Among 9 crystals of four elements, I looked for one with a band gap of 1.9 eV, give or take 0.1 eV. Each candidate was calculated separately with revTPSS in VASP. These are the formation energy values from earlier calculations, one per candidate:

```json
[
  {"candidate": "VCd2SbAs4", "structure": "Pmm2", "formation energy (eV/atom)": 0.1338},
  {"candidate": "ZrTiPb2O6", "structure": "P4/mmm", "formation energy (eV/atom)": -2.3807},
  {"candidate": "VMo3Si4Ge4", "structure": "Imm2", "formation energy (eV/atom)": -0.4565},
  {"candidate": "BaTi2PbO6", "structure": "I4mm", "formation energy (eV/atom)": -2.7550},
  {"candidate": "Al3Ga2As3P2", "structure": "Imm2", "formation energy (eV/atom)": -0.4278},
  {"candidate": "Sr2ZnTeO6", "structure": "Fm-3m", "formation energy (eV/atom)": -2.0598},
  {"candidate": "HfSiSn2O8", "structure": "Cmmm", "formation energy (eV/atom)": -2.3202},
  {"candidate": "CaCdAsBr", "structure": "Pmm2", "formation energy (eV/atom)": -0.8511},
  {"candidate": "TiNbCN", "structure": "R3m", "formation energy (eV/atom)": -1.2007}
]
```

The earlier results for crystals of four elements point to a trend: a higher formation energy mostly goes along with a smaller band gap. That's what guides the choice here. The first candidate is VMo3Si4Ge4, and its band gap comes out at 0.0 eV. Since the result is below the target, I picked a crystal with a lower formation energy, BaTi2PbO6 with -2.7550 eV/atom, and got 1.9 eV. This crystal fits 1.9 eV, which means the search is over after two runs.